Among 10 crystals of space group Pm-3m, which one has an effective electron mass of 0.236 mₑ? The tolerance is 0.010 mₑ. Candidates are calculated one after another with PBEsol in Quantum ESPRESSO 7.5. For each candidate, the band gap is already available from earlier calculations. These values are collected in the following table.

```
candidate	band gap (eV)
K4BrF3	5.08
K4IF3	4.54
Na3AuO	1.00
Sr3PbS4	1.34
Rb4ClF3	5.14
Ba4S3O	1.46
LiAg3Br4	0.61
K3SeF	2.31
K4ClF3	5.51
Na8Se3O	1.59
```

The choice of candidates follows a trend seen in earlier results for crystals of space group Pm-3m. In these, a larger band gap usually comes with a larger effective electron mass.

The first candidate is K3SeF. Its effective electron mass comes out as 0.286 mₑ. The value is above the target. The next candidate needs a smaller band gap. Na8Se3O has 1.59 eV and gives 0.240 mₑ. This matches the target of 0.236 mₑ within the tolerance. It is the crystal that was sought.